This section traces a search for the thickness of a film with (11-20) faces at which the work function of HfNbCN (R3m) equals 3.676 eV, within 0.020 eV, based on PBE calculations performed in GPAW 26.7.0. No settings other than 4.8, 6.4, 8 and 9.6 Å were considered in the runs.

We begin at 6.4 Å, where the calculation yields 3.589 eV. The value lies below the target. Since one run alone cannot show the direction, we try 4.8 Å next and obtain 3.687 eV. That result is close enough to the target, so no further runs are needed. In total the search took two runs.